At which share of As replaced by P does TaVSi2As2 (P4mm) attain a mean nearest-neighbour distance of 2.547 Å, to within 0.004 Å? This was determined from r2SCAN calculations performed with the unnamed code. Calculations are available only at the following settings: 0, 25, 50, 75 and 100 %.

The first run, at 75 %, gives 2.506 Å. The value falls short of the target. To establish the direction of change, a second calculation was performed at 50 %, yielding 2.528 Å. From a linear estimate based on the last two runs, the target should be reached near 28 %. The run at 25 %, the nearest available setting, gives 2.545 Å. The tolerance is thus satisfied, and the search terminates after three runs.